We search for the biaxial strain in the (0001) plane at which the band gap of Cs2O (R-3m) reaches 1.080 eV within 0.006 eV, using MS2 calculations in VASP. The available settings are limited to -3.6, -2.4, -1.2 and 0 %.

The search begins at -2.4 %, which gives 1.157 eV. The result lies above the target, so we probe -1.2 % to see which way the value moves. This run gives 1.113 eV. The last two runs define a straight line that meets the target at about -0.3 %. We therefore calculate at 0 %, the nearest option, which gives 1.081 eV. This value is within the tolerance, which ends the search.